### Screening of lanthanum-doped crystals for a chosen value of the substitution energy

Using UPET 0.3.1 at the PET-OMat-S level, I search 15 lanthanum-doped crystals for a substitution energy of 2.02 eV, with a tolerance of 0.10 eV, calculating one candidate at a time.

The distance to the site's neighbours of each candidate is known from earlier calculations and is listed in the table below.

| candidate | crystal structure | defect | mean distance to neighbours (Å) |
|---|---|---|---|
| SrB4S7 | Pmn2_1 | La-doped, cell of 48 atoms | 3.2580 |
| CaClF | P6_3/mmc | La-doped, cell of 24 atoms | 2.3785 |
| ScBiO3 | R3c | La-doped, cell of 30 atoms | 2.3968 |
| MoN | P6_3mc | La-doped, cell of 32 atoms | 2.3918 |
| Y2TaNbO8 | C2 | La-doped, cell of 24 atoms | 2.4753 |
| Ba2SiTe4 | P2_1/m | La-doped, cell of 28 atoms | 3.3626 |
| KBa4Sb3O | Fmmm | La-doped, cell of 36 atoms | 2.1405 |
| MgZnO2 | P4/mmm | La-doped, cell of 32 atoms | 2.3652 |
| ThWB4 | Cmmm | La-doped, cell of 24 atoms | 2.9282 |
| TiN | rock salt | La-doped, cell of 54 atoms | 2.3437 |
| Ba3Al3Ga2 | P6_3/mmc | La-doped, cell of 32 atoms | 3.5428 |
| BaSrNb2O6 | Fm-3m | La-doped, cell of 40 atoms | 2.8701 |
| ThPt2 | cubic Laves | La-doped, cell of 24 atoms | 3.2924 |
| TiO2 | I4_1/amd | La-doped, cell of 30 atoms | 2.3041 |
| Ba2ZrPbO6 | Fm-3m | La-doped, cell of 40 atoms | 2.9010 |

Among lanthanum-doped crystals, a larger distance to the site's neighbours has mostly gone with a lower substitution energy in earlier results, and I rely on this to choose among the candidates. A first calculation for La-doped Ba3Al3Ga2 yields -0.50 eV. Too low. A crystal with a smaller distance to the site's neighbours comes next, namely La-doped Y2TaNbO8 at 2.4753 Å, which gives 0.29 eV. Since the value is too low, the next candidate should have a smaller distance to the site's neighbours. I take La-doped TiO2 (2.3041 Å), which yields 1.99 eV. This crystal matches the target of 2.02 eV within the tolerance, so it is the one I was looking for. The search took three runs.